## The pressure at which Al2CoRu (P4/mmm) reaches a given Fermi velocity

This part of the data set asks at which pressure the Fermi velocity of Al2CoRu (P4/mmm) reaches 4.251 ×10⁵ m/s, within 0.008 ×10⁵ m/s. The answer comes from calculations with PW91 in FLEUR MaX-R8.1. The crystal structures had been relaxed with PBEsol before these calculations were made. The data set contains runs for 0, 3, 6 and 9 GPa, and for no other settings.

Starting at 9 GPa, the calculation gives 4.292 ×10⁵ m/s. The first run used a setting at one end of the available range, and its value came out too high. Only settings on one side of it remain, so the next run uses 3 GPa. It gives 4.195 ×10⁵ m/s. The last two runs define a straight line that meets the target at about 6.5 GPa. The nearest setting available is 6 GPa, where the calculation gives 4.245 ×10⁵ m/s. This meets the target of 4.251 ×10⁵ m/s within the tolerance. The search took three runs in total.